Matching a desired band gap within a set of crystals of four elements

Suppose we need a crystal with a band gap of 3.5 eV, within 0.1 eV, from a set of 17 crystals of four elements. Calculations with TASK in GPAW are done for one candidate after another. These calculations start from structures previously relaxed with PBEsol. For each candidate, the mean atomic mass is known in advance, as listed here.

```
candidate    structure  mean atomic mass (u)
Sr2HfTiO6        Fm-3m                  49.8
Ca6AsP2I3         C2/m                  63.2
Cs2NaScF6        Fm-3m                  44.8
MnZn3Te3Se        Amm2                  89.1
Mg2ZnHgTe4          Cm                 103.1
Cd2HgTe2Se       I-4m2                 126.6
Cd4TeSe2S         P3m1                  95.9
Ba3SrSn4O12       Pmm2                  58.3
RbLiTa2O6        Fm-3m                  55.0
Cd6Te2SeS3        P3m1                  92.1
Cd2Ge2As3P          C2                  78.2
ZnCd2SeS2         Imm2                  72.2
BaSrTi2O6          R3m                  41.7
SiGeSn2O8           Pm                  38.8
HfTiPb2O6          R3m                  73.7
ZrTiPb2O6        Fm-3m                  64.9
Ca2ZrSnO6       P4/mmm                  38.6
```

Since earlier results for crystals of four elements show that a higher mean atomic mass mostly goes with a smaller band gap, this trend serves as a guide in the search.

A first calculation for Ca2ZrSnO6 yields a band gap of 4.5 eV. Being above the target, this points to a higher mean atomic mass, so we try RbLiTa2O6 at 55.0 u. It yields 3.2 eV. Joining the two most recent results by a straight line, the target should lie at a mean atomic mass of roughly 51.2 u. We therefore try Sr2HfTiO6 (49.8 u) and obtain 3.5 eV. This crystal is the one we were looking for, found after three runs.